Screening crystals with the wurtzite structure by their maximum zone-centre phonon frequency without LO shift

The target is a maximum zone-centre phonon frequency without LO shift of 270 cm⁻¹, with a tolerance of 20 cm⁻¹. There are 10 crystals with the wurtzite structure to choose from. We calculate them one at a time, with AM05 in SIESTA. Earlier calculations give the volume per atom of each candidate. The table below lists these values.

| candidate | volume per atom (Å³) |
|---|---|
| CuI | 27.4 |
| CuBr | 22.6 |
| AlAs | 23.3 |
| InP | 25.9 |
| SiC | 10.5 |
| CdO | 16.4 |
| CuCl | 19.2 |
| InAs | 28.9 |
| GaAs | 23.2 |
| AlN | 10.5 |

We can use earlier results for crystals with the wurtzite structure. In these, a larger volume per atom usually comes with a lower maximum zone-centre phonon frequency without LO shift. So the volume per atom helps us choose.

Our first choice is CdO. For it we obtain 432 cm⁻¹.

The target is lower than this. We move to a crystal with a larger volume per atom. That is CuBr, at 22.6 Å³. The result is 177 cm⁻¹.

By a straight line through the last two points, the target lies near 20.3 Å³ in volume per atom. CuCl (19.2 Å³) is nearest and gives 263 cm⁻¹.

So this crystal matches the target of 270 cm⁻¹. We can stop the search now.